Using CP2K 2026.2 with LDA, the ionisation energy is calculated for candidates from 10 films that contain aluminium, one at a time, until one reaches 6.13 eV within 0.09 eV. Prior to these calculations, all structures had been relaxed using PBE.

The band gap of each candidate is known from earlier calculations and is listed below.

| candidate | crystal structure | film | band gap (eV) |
|---|---|---|---|
| AlN(11-20) | P6_3/mmc | 8.3 Å | 2.1 |
| Al2AsP(100) | P-4m2 | 13.9 Å | 0.9 |
| Al5InN6(10-10) | P31m | 14.4 Å | 2.5 |
| Al2Ga3Sb3As2(11-20) | R3m | 6.4 Å | 0.2 |
| Al4As3P(010) | Cm | 10.0 Å | 0.8 |
| Al3In3Sb2AsP3(10-10) | P31m | 12.6 Å | 0.6 |
| YSc2AlN4(11-20) | R3m | 8.0 Å | 1.5 |
| CaAl2SiPb(11-20) | P3m1 | 8.7 Å | 0.2 |
| Sc3Al2N5(010) | Immm | 4.4 Å | 1.0 |
| AlGa2P3(11-20) | P3m1 | 5.8 Å | 0.5 |

Earlier results for films that contain aluminium show that those with a larger band gap mostly have a higher ionisation energy, and this guides the choice of candidates.

CaAl2SiPb(11-20) is taken first, and its ionisation energy is 3.91 eV. The value falls short of the target, so the next candidate should have a larger band gap. AlN(11-20), at 2.1 eV, gives 4.98 eV. Since the result is below the target, Al5InN6(10-10) is chosen next for its larger band gap of 2.5 eV. Its result is 6.28 eV. No crystal meeting the requirement was identified. The results gathered so far, together with the selection rule, indicate a band gap in the range 2.1 eV to 2.5 eV. There is no untried candidate in that range. Of the crystals examined, Al5InN6(10-10) came nearest, at 6.28 eV.